Here the strain along [001] under uniaxial stress serves as the setting to be tuned. The goal is a density of 8.00 g/cm³ for Zr4Co7Ge6 (Im-3m), within 0.01 g/cm³, as calculated with MACE-MPA-0 in MACE. The available runs cover the settings -3, -1.5, 0, +1.5 and +3 %. No other setting can be run.

The first run, at 0 %, gives 8.12 g/cm³. The last result was too high. The correction follows from the fact that stretching a crystal usually lowers its density. The next run was made at +1.5 %. This gave 8.06 g/cm³. A straight line through the last two runs reaches the target at about +3.0 %. The nearest available setting is +3 %, which gives 8.00 g/cm³. The target was 8.00 g/cm³, and this result lies within the tolerance. The search therefore ends.